For HfCo2PdSi4 (Pm), we search for the biaxial strain in the (010) plane that gives a mean nearest-neighbour distance of 2.3764 Å, within 0.0006 Å, using PBE as implemented in GPAW 26.7.0. We compute this quantity only at -2.25, -1.5, -0.75 and 0 %.

We start at 0 % and obtain 2.3845 Å. The value so far is too high. Since stretching a crystal usually moves its atoms apart, the next run uses -1.5 %, which gives 2.3761 Å. The result meets the tolerance, and no further runs are needed.